Here the task was to find, among 9 crystals that contain germanium, a crystal with an effective electron mass of 0.5 mₑ (tolerance 0.1 mₑ). We worked through them one by one with revPBE calculations in VASP. The geometries came from an earlier relaxation with PBEsol. Earlier calculations had already given us the minimum direct gap of all the candidates. They are listed here.

```
candidate,structure,minimum direct gap (eV)
GeSn3O8,P2,1.4
HfSiGe2O8,Cmm2,2.4
Ti3GeO8,P2,2.5
Si3GeO8,P2,4.4
ScInSiGeO7,P1,3.5
Zr3GeO8,P-43m,4.2
In2SiGeO7,Cm,2.7
Sc2SiGeO7,Cm,4.7
SiGe2SnO8,Cmm2,1.9
```

Earlier results for crystals that contain germanium showed that those with a larger minimum direct gap mostly had a larger effective electron mass. We used that to guide the choice.

The first candidate was In2SiGeO7, and its effective electron mass came out as 0.3 mₑ.

That was too low, so the next crystal had a larger minimum direct gap. It was Zr3GeO8, with 4.2 eV, and it gave 2.2 mₑ.

Since the result was above the target, we moved to a smaller minimum direct gap and took ScInSiGeO7 (3.5 eV), which gave 0.5 mₑ.

That matched the target of 0.5 mₑ, and the search ended after three runs.